## Screening crystals of space group I-42m for a set minimum direct gap

Using optB86b-vdW in VASP, we calculate the minimum direct gap of 8 crystals of space group I-42m, one at a time, until we find one at 2.8 eV within 0.1 eV. For the geometry, we relied on structures that had already been relaxed with PBEsol. For every candidate, the mean atomic mass is known in advance and listed below.

| candidate | mean atomic mass (u) |
|---|---|
| Zr3HfSe8 | 90.33 |
| LaScAl2O6 | 33.38 |
| LaYAl2O6 | 37.78 |
| LaLuAl2O6 | 46.38 |
| BaHfAl2O6 | 46.58 |
| Zr3HfO8 | 48.35 |
| BaHfGa2O6 | 55.13 |
| Zr3HfS8 | 59.05 |

We can use what earlier results tell us about crystals of space group I-42m. In these, the ones with a higher mean atomic mass mostly have a smaller minimum direct gap, and this steers the search. We begin with BaHfAl2O6, which gives 3.4 eV. Too high. The next candidate should have a higher mean atomic mass, so we pick BaHfGa2O6, with 55.13 u, and get 2.8 eV. That makes this crystal the one we wanted, and the search is done.